**Finding the pressure that gives AlGaIn2N4 (P3m1) a target band gap**

I wanted to find the pressure at which the band gap of AlGaIn2N4 (P3m1) reaches 0.90 eV, within 0.01 eV, using SCAN calculations in GPAW. Structural relaxation was done separately, with PBE, before these runs. In this setup, runs are possible only at 0, 3, 6, 9 and 12 GPa.

At 0 GPa, the first result was 0.83 eV. Because the first result was too low at the extreme setting, only one side of the range is left to search. I took 6 GPa next and obtained 0.97 eV. A straight line through the last two runs reaches the target at about 3.0 GPa. The nearest available setting is 3 GPa, which gave 0.90 eV. The result lies within the tolerance of the target, so no further runs are needed.